Our goal was a Young's modulus of 227.76 GPa, within 0.90 GPa, for HfNiSn (half-Heusler). The question was which share of Sn replaced by Ge gave this, and we found out by calculation with PBEsol in VASP. We restricted ourselves to 0, 25, 50, 75 and 100 %, because no calculations could be carried out at any other setting.

Our first run was at 25 %. It gave 214.71 GPa. Too low. One run did not tell us the direction, so we made a second one at 50 % and got 218.06 GPa. The last step went the right way but not far enough. We moved further, to 75 %, and got 222.80 GPa. The value moved toward the target but did not reach it. We went further to 100 %, which gave 228.31 GPa. That result fell within the tolerance of the target, and we ended the search after four runs. Between the runs, an interpolation gave about 97.5 % as the setting for exactly 227.76 GPa.

The runs described so far are gathered in the following table, in the order in which they were done.

```
share replaced (%)  Young's modulus (GPa)
25                                 214.71
50                                 218.06
75                                 222.80
100                                228.31
```